We seek the biaxial strain in the (100) plane at which the volume per atom of ZnCdSeS (Pmm2) comes to 23.98 Å³, within 0.03 Å³. Each run is a calculation with Stillinger-Weber in LAMMPS. The settings open to calculation are 0, +0.75, +1.5 and +2.25 %.

Starting at 0 %, we obtain 23.75 Å³. At this stage the value is too low. Because stretching a crystal usually gives it more volume, the search moves to +0.75 %. The result is 23.97 Å³. With this result the target is met within the tolerance. In total the search took two runs.